# Finding the biaxial strain in the (001) plane at which NaAlSi (P4/nmm) reaches a target in-plane stress

At which biaxial strain in the (001) plane does the in-plane stress of NaAlSi (P4/nmm) come to −0.710 GPa, within 0.100 GPa? This was determined from SevenNet-0 calculations in SevenNet. Within this study, runs can be made at -2, -1, +1 and +2 % and at no other setting.

A first calculation at +2 % results in 1.155 GPa. At this stage the result was too high. It is known that more stretching needs more tensile stress, so +1 % was chosen next, giving 0.594 GPa.

A straight line through the last two runs reaches the target at about −1.3 %. The nearest available setting, −1 %, gives −0.645 GPa. This meets the target: at −1 %, the value is −0.645 GPa, after three runs in total.